Matching a wanted elastic constant C44 across crystals that contain oxygen

Which of 12 crystals that contain oxygen reaches an elastic constant C44 of 56 GPa, within 4 GPa? To answer this, the elastic constant C44 is computed with MACE-MPA-0 in MACE for one candidate at a time.

The following table gives the volume per atom of the candidates, taken from calculations made earlier.

| candidate | structure | volume per atom (Å³) |
|---|---|---|
| MgZnPt6O8 | Pm-3 | 12.1 |
| CaTaO3 | cubic perovskite | 13.0 |
| ScInO3 | R-3c | 12.8 |
| LaYAl2O6 | P4/mmm | 10.7 |
| BaSO4 | F-43m | 16.8 |
| VCrO3 | R32 | 10.5 |
| LiOsPb2O6 | Fm-3m | 12.9 |
| Y2ScAlO6 | P-6m2 | 13.0 |
| Sr3SiO | Pm-3m | 25.7 |
| Sr3Ta2SnO9 | P4/mmm | 13.6 |
| ZrHf4C4O | R3m | 12.5 |
| Ba3ZrHf2O9 | P4/mmm | 15.1 |

In earlier results for crystals that contain oxygen, crystals whose volume per atom is larger mostly have an elastic constant C44 that is lower, which serves as a guide for the selection.

For ZrHf4C4O, the first crystal calculated, the elastic constant C44 is 148 GPa. With the last result too high, Sr3SiO is chosen next for its larger volume per atom of 25.7 Å³. Its calculation gives 37 GPa. With the last result too low, BaSO4 is chosen next for its smaller volume per atom of 16.8 Å³. Its calculation gives 25 GPa. Against the rule of thumb, the result for BaSO4 lies further from the target than before, so the volume per atom does not account for everything. The search proceeds. Since the result lies below the target, a crystal with a smaller volume per atom is taken next: Sr3Ta2SnO9, at 13.6 Å³, which gives 55 GPa. This crystal satisfies the target within the tolerance, which ends the search after four runs.